To find the biaxial strain in the (001) plane giving Ta3NbO10 (Pm) a band gap of 2.007 eV (tolerance 0.010 eV), a series of PBEsol calculations was carried out in VASP. Calculations are available only at -1, 0, +1 and +2 %.

The first run, at +2 %, gives 2.175 eV. With the first result too high at an end of the range, only one side of the settings was left to try. Setting 0 % came next and yielded 2.007 eV. That is close enough to the target of 2.007 eV, and the search stops after two runs.